# Searching crystals of three elements for a target effective hole mass

One at a time, 13 crystals of three elements are calculated with revTPSS in VASP 6.6.1 until one reaches an effective hole mass of 2.23 mₑ, within 0.10 mₑ. Structures come from a prior relaxation with PBEsol. Earlier calculations give the band gap of each candidate:

| candidate | band gap (eV) |
|---|---|
| CsCu2Cl3 (Cmcm) | 2.11 |
| AlIn2P3 (Imm2) | 1.52 |
| Ga2AsP (P-4m2) | 1.29 |
| CsCu2Br3 (Cmcm) | 1.96 |
| SiAs2O7 (P6_3/m) | 3.40 |
| ZnBeS2 (P6_3mc) | 2.91 |
| In4SbP3 (I-42m) | 0.35 |
| SiSnC2 (P3m1) | 1.09 |
| Zn2SeS (Cm) | 1.88 |
| HfSiC2 (P3m1) | 0.62 |
| Zr2Si3C5 (R3m) | 1.00 |
| Ca3PbO4 (C2/m) | 2.54 |
| Na3PSe4 (P-42_1c) | 1.20 |

In earlier results for crystals of three elements, those with a larger band gap mostly have a larger effective hole mass. The choice of candidate follows this trend.

For Na3PSe4, the first candidate, the effective hole mass comes out as 0.75 mₑ.

A larger band gap should raise the result, so CsCu2Cl3 (2.11 eV) follows and gives 3.51 mₑ.

A straight line through the last two results puts the target at a band gap of about 1.69 eV. Of the remaining candidates, AlIn2P3 comes nearest, at 1.52 eV, and gives 0.25 mₑ.

Drawing a straight line through the two latest points gives a band gap near 1.88 eV, so Zn2SeS (1.88 eV) is next. It gives 0.37 mₑ.

Too low, so the search moves to a larger band gap and takes CsCu2Br3 (1.96 eV), which yields 2.18 mₑ.

That matches the target of 2.23 mₑ, so this is the crystal sought. The search ends after five runs.